# Search over strain along [0001] under uniaxial stress for a target mean nearest-neighbour distance in Ti2AlC (P6_3/mmc)

This search looks for the strain along [0001] under uniaxial stress that brings the mean nearest-neighbour distance of Ti2AlC (P6_3/mmc) to 2.301 Å within 0.001 Å. All runs use HSE06 in the unnamed code. Only the settings -2, -1, 0, +1 and +2 % were available for the runs.

The search begins at -1 %, with a result of 2.283 Å. So far the result is too low, and because stretching a crystal usually moves its atoms apart, the search moves to +1 %. There the calculation gives 2.294 Å. A straight line through the last two runs reaches the target at about +2.3 %. The nearest available setting is +2 %, which gives 2.301 Å. This is within the tolerance, and the search ends after three runs.

In the table below, the runs described so far are listed in the order in which they were carried out.

| strain (%) | mean nearest-neighbour distance (Å) |
|---|---|
| -1 | 2.283 |
| 1 | 2.294 |
| 2 | 2.301 |